# Dependence of the in-plane stress of AlGaPN (Pmm2) on biaxial strain in the (001) plane

For AlGaPN (Pmm2), the biaxial strain in the (001) plane is sought at which the in-plane stress equals 1.746 GPa within 0.200 GPa. All runs use PET-MAD-S 1.6 in UPET 0.3.1. Runs exist for -1, -0.5, +0.5 and +1 % only.

The first run, at -0.5 %, gives -0.977 GPa. Given that more stretching needs more tensile stress, and that the present result is too low, the search continues with +1 %. The value there is 1.630 GPa. That result meets the target of 1.746 GPa within the tolerance, so no further runs are needed.